I want to find the biaxial strain in the (0001) plane at which CdSnF6 (R-3) has a density of 4.73 g/cm³, within 0.01 g/cm³. For this, I run PBE+D3 calculations in SIESTA. My calculations are restricted to the settings -1.2, 0, +1.2 and +2.4 %, so I cannot evaluate any value in between.

I begin with a run at 0 % and obtain 4.83 g/cm³. So far the value is too high. It is known that stretching a crystal usually lowers its density. I therefore choose +1.2 % as the next setting and obtain 4.78 g/cm³. I estimate the target at about +2.4 % with a straight line through the previous two runs. Running at +2.4 %, the nearest setting, I obtain 4.73 g/cm³. This is close enough to 4.73 g/cm³, so no further run is needed.